We look for the number of layers that brings the band gap of BN (R3m) to 4.30 eV, allowing a deviation of 0.04 eV. The runs are LDA calculations carried out in FLEUR. All structures had been relaxed with rev-vdW-DF2 before the properties were calculated with a different method. Calculations are available only at 1, 2, 3 and 5 layers, so the answer has to be chosen from among these settings.

The first run, at 3 layers, gives 4.05 eV.

The value is below the target, but one run alone does not show the direction, so we try 5 layers next and obtain 3.72 eV.

The direction was wrong. Going to the other side, to 2 layers, yields 4.29 eV.

This meets the target of 4.30 eV within the tolerance, which ends the search.